The target is a density of 7.54 g/cm³ for La2CuO4 (Cmce). A deviation of up to 0.02 g/cm³ is acceptable. We change the pressure and calculate with PBEsol in the unnamed plane-wave code. Only the following settings can be chosen for a run: -2, -1, 0, 0.3, 0.7, 1.5, 3, 5, 7.5 and 10 GPa.

Let us start with 0 GPa. The result is 7.21 g/cm³. The current value is too low. Here the physics helps, since pressure raises the density. The next setting is therefore 0.3 GPa. It gives 7.23 g/cm³. A straight line through the two latest points crosses the target at roughly 4.95 GPa. So we go to 5 GPa, the nearest setting. This gives 7.47 g/cm³. A linear estimate from the last two runs points to about 6.37 GPa. We cannot use that exact value. The closest setting is 7.5 GPa, and it gives 7.59 g/cm³. The search ends without a match. The target is 7.54 g/cm³. It lies between the results for 5 GPa and 7.5 GPa, which are neighbouring settings. Neither result is within the tolerance. 7.5 GPa comes closest, with 7.59 g/cm³. By linear interpolation, the target would be reached at about 6.46 GPa.